To find a crystal among 15 crystals that contain gallium with a volume per atom of 23.5 Å³, within 1.0 Å³, the candidates were calculated one by one with PBE, using VASP 6.6.1.

Each candidate's mean atomic mass was available in advance and is shown in the table below.

| candidate | structure | mean atomic mass (u) |
|---|---|---|
| Ti2Ga3 | P4/mmm | 60.98 |
| Ga2P | P6_3/mmc | 56.81 |
| Ga2SbAs | P-4m2 | 84.03 |
| GaP2 | R-3m | 43.89 |
| GaAlN2 | Pmmn | 31.18 |
| TaGa2 | F-43m | 106.80 |
| GaPbI3 | cubic perovskite | 131.52 |
| GaP | wurtzite | 50.35 |
| Ga2SeS3 | I4/mmm | 52.43 |
| GaGeO4 | P-6m2 | 34.39 |
| GaInPb3 | R3m | 161.23 |
| GaIn3SbN | P-6m2 | 91.66 |
| AlGa3N2 | Pm | 44.03 |
| GaInO2 | Amm2 | 54.14 |
| GaP | I-4m2 | 50.35 |

For crystals that contain gallium, a higher mean atomic mass had mostly coincided with a larger volume per atom in earlier results, so candidates were selected with this in mind.

1. For the first candidate, Ga2P, the calculation gave a volume per atom of 17.7 Å³.
2. The value fell short of the target, and Ga2SbAs, whose mean atomic mass of 84.03 u was higher, was calculated next. It gave 26.9 Å³.
3. A linear estimate from the last two results put the target near a mean atomic mass of 73.97 u. The closest remaining candidate was Ti2Ga3 (60.98 u), which gave 24.0 Å³.

The calculation for Ti2Ga3 gave 24.0 Å³, which met the target of 23.5 Å³ after three runs.